Selecting from crystals that contain selenium by minimum direct gap

This entry records a search among 9 crystals that contain selenium for one with a minimum direct gap of 3.0 eV, within 0.1 eV. Candidates are calculated one after another with PBE0@PBE, using GPAW. The crystal structures were relaxed beforehand with PBE.

For each candidate, the mean atomic mass is known in advance:

| candidate | structure | mean atomic mass (u) |
|---|---|---|
| ZrSnSe2S2 | C2 | 72 |
| MgSe | P6_3mc | 52 |
| CdSeO4 | Cmcm | 43 |
| Ge5Te3SeS | Cm | 86 |
| Mg2BeSeS2 | P3m1 | 33 |
| Zn4Te2SeS | Pm | 78 |
| ZnCd2Se3 | I-4m2 | 88 |
| Pb5SeS4 | C2/m | 124 |
| Cd2HgSe2S | Imm2 | 103 |

For crystals that contain selenium, previous results suggest that the minimum direct gap is mostly smaller when the mean atomic mass is higher, and the candidates are chosen with this in mind. The first candidate is CdSeO4, with a minimum direct gap of 4.5 eV. This is too high, so a crystal with a higher mean atomic mass is tried next: Zn4Te2SeS, whose mean atomic mass is 78 u. It gives 1.9 eV. A straight line through the last two results puts the target at a mean atomic mass of about 63 u. Of the candidates left, ZrSnSe2S2 comes nearest (72 u), and it gives 2.8 eV. The result falls short of the target, so a crystal with a lower mean atomic mass is needed. MgSe, with 52 u, gives 4.1 eV. Search closed after four runs. On the evidence gathered, the wanted mean atomic mass should lie between 52 u and 72 u. None of the candidates not yet calculated falls in that window. Of those calculated, ZrSnSe2S2 came nearest, at 2.8 eV.